We want the pressure at which SrBi2O6 (P-31m) has a density of 7.394 g/cm³. A deviation of up to 0.030 g/cm³ is acceptable. The calculations use PET-OMAD-S in UPET. The calculations are limited to the settings 0, 2.5, 5 and 7.5 GPa.

Step 1: run at 0 GPa. The value is 6.964 g/cm³. Physics helps here: pressure raises the density. The current value is too low. So we move to 2.5 GPa. Its result is 7.198 g/cm³. A linear estimate from the last two runs gives about 4.6 GPa. The nearest setting we can use is 5 GPa. There the value is 7.406 g/cm³. The result agrees with the target 7.394 g/cm³ within the tolerance. We stop after three runs.